Finding the thickness of a film with (110) faces that gives ZrPtSi (half-Heusler) its wanted mean nearest-neighbour distance

For ZrPtSi (half-Heusler), we search for the thickness of a film with (110) faces that yields a mean nearest-neighbour distance of 2.4782 Å within 0.0030 Å, running PBEsol calculations in Quantum ESPRESSO. Runs are available at 4.3, 6.4, 8.6 and 10.7 Å and at no other settings.

Starting at 10.7 Å, we find 2.5464 Å. With the first run at the edge of the range and its value too high, every remaining candidate lies on one side. The search turns to 8.6 Å and obtains 2.5268 Å. The last step goes the right way but not far enough, so the next run moves further, to 6.4 Å, and gives 2.5264 Å. The direction is right, but the step falls short. At 4.3 Å, further along, we obtain 2.4765 Å. With this result inside the tolerance, the search concludes.